Which biaxial strain in the (001) plane gives TaWMo6 (Pm) a strain normal to the plane of −1.1 %, within 0.1 %, is determined here by calculations with PET-OMAD-S in UPET. Runs could be performed at -1, -0.5, +0.5 and +1 % and at no other settings.

To begin with, a run at −1 % gives 1.1 %.

Here the value was too high, and a crystal that is stretched in a plane usually gets thinner across it. The next setting chosen on that basis was −0.5 %, giving 0.6 %.

A straight line through the last two runs reaches the target at about +1.20 %. The nearest available setting is +1 %, which gives −1.0 %.

Since this is within the tolerance of the target value, the search was complete after three runs.